Question: which of 14 crystals of space group Pmm2 that contain oxygen has an effective electron mass of 0.362 mₑ, within 0.060 mₑ? Method: PBE in VASP, one candidate per run. All calculations start from structures that had been relaxed with PBEsol. Earlier calculations give the minimum direct gap of each candidate. They are listed below.

| candidate | minimum direct gap (eV) |
|---|---|
| Sr2ZrHfO6 | 3.873 |
| ZrHf3O8 | 4.548 |
| KLiTa2O6 | 2.332 |
| ZrHf2SnO8 | 2.651 |
| Mg2ScNbO6 | 2.798 |
| BaHf2PbO6 | 3.732 |
| HfSnPb2O6 | 2.518 |
| Ba2HfTiO6 | 2.703 |
| TiSnPb2O6 | 2.199 |
| LaTaSn2O6 | 1.317 |
| Ca2LaTaO6 | 2.674 |
| Sr2HfTiO6 | 2.871 |
| Ca2In2O5 | 1.447 |
| NaLiTa2O6 | 2.363 |

The choice is guided by earlier results for crystals of space group Pmm2 that contain oxygen. In these, a larger minimum direct gap mostly comes with a larger effective electron mass.

First candidate: ZrHf2SnO8, with an effective electron mass of 0.454 mₑ. Above the target. The search turns to HfSnPb2O6, whose minimum direct gap is 2.518 eV, a smaller value. Its result is 0.344 mₑ. The crystal meets the target. No further candidates are needed.